**Finding the pressure that sets the density of LuPb2AsO6 (P4/mmm)**

We look for the pressure at which LuPb2AsO6 (P4/mmm) has a density of 9.78 g/cm³, within 0.06 g/cm³. The runs use PET-MAD-S 1.6 in UPET. The available settings are 0, 5, 10, 15 and 20 GPa. No other settings can be run.

The first run, at 0 GPa, gives 9.46 g/cm³. The current value is too low, and pressure raises the density. We therefore try 10 GPa and get 10.07 g/cm³. A straight line through the last two points gives about 5.2 GPa. The nearest available setting is 5 GPa. It yields 9.78 g/cm³. The value is close enough. The search ends after three runs.